### Finding the pressure at which In (I4/mmm) reaches a target mean nearest-neighbour distance

The aim is the pressure that brings the mean nearest-neighbour distance of In (I4/mmm) to 3.264 Å, within 0.008 Å. Calculations with PBE in Quantum ESPRESSO 7.5 answer this. The accessible settings are limited to 0, 2, 4 and 8 GPa.

At 0 GPa, the first run yields 3.354 Å. The current value is too high, and pressure usually brings the atoms closer together. Accordingly, 4 GPa is tried next and yields 3.263 Å. This lies within tolerance, so the search stops after two runs.